At which biaxial strain in the (0001) plane does the density of Al8Sb3AsP4 (R3m) reach 3.42 g/cm³, within 0.02 g/cm³? We answer this with calculations using PBEsol in VASP 6.6.1. One practical point before we go on: calculations can be done only at -4.5, -3, -1.5 and 0 %.

The first run, at −1.5 %, gives 3.47 g/cm³. The current result is too high. We can use what we know, namely that stretching a crystal usually lowers its density, to pick 0 % as the next setting. It gives 3.39 g/cm³. Neither −1.5 % nor 0 % gets within the tolerance, even though the target of 3.42 g/cm³ lies between their results and no setting lies between them. We take 0 % as the closest, with 3.39 g/cm³. For a rough idea, a straight line between the two results meets the target at about −0.6 %.